### Finding the biaxial strain in the (110) plane at which Cd2SO (P4/mmm) reaches the wanted minimum direct gap

At which biaxial strain in the (110) plane does the minimum direct gap of Cd2SO (P4/mmm) come to 1.51 eV, within 0.01 eV? We answer this with r2SCAN+D4 calculations in the unnamed plane-wave code. Structures come from an earlier relaxation with r2SCAN. Only the settings -1, -0.5, 0, +0.5 and +1 % are available for runs.

The first run, at 0 %, gives 1.56 eV. The value is too high. With one run the direction is unknown, so we try +0.5 %, which gives 1.51 eV. This is within tolerance of the target, so the search ends.